### Tuning the mean nearest-neighbour distance of HfN (zinc blende) by biaxial strain in the (110) plane

This run series determines the biaxial strain in the (110) plane at which the mean nearest-neighbour distance of HfN (zinc blende) reaches 2.108 Å, within 0.001 Å. Each run is a PBEsol calculation in CP2K. The available settings are limited to -1, 0, +1 and +2 %.

The search starts at 0 %. The result is 2.103 Å. The current value is too low. It is known that stretching a crystal usually moves its atoms apart. The search therefore moves to +1 %, which gives 2.108 Å. The result is close enough to the target. The search finishes after two runs.